We search for the biaxial strain in the (001) plane that brings the in-plane stress of PbClF (P4/nmm) to 0.953 GPa ± 0.200 GPa. All runs use PBE in VASP. Runs are possible only at -3, -1.5, +1.5 and +3 %.

A first calculation at -3 % yields -2.039 GPa. The value so far is too low. Since more stretching needs more tensile stress, the next setting is +1.5 %. It gives 0.869 GPa. This lies within the tolerance. The search stops here, after two runs.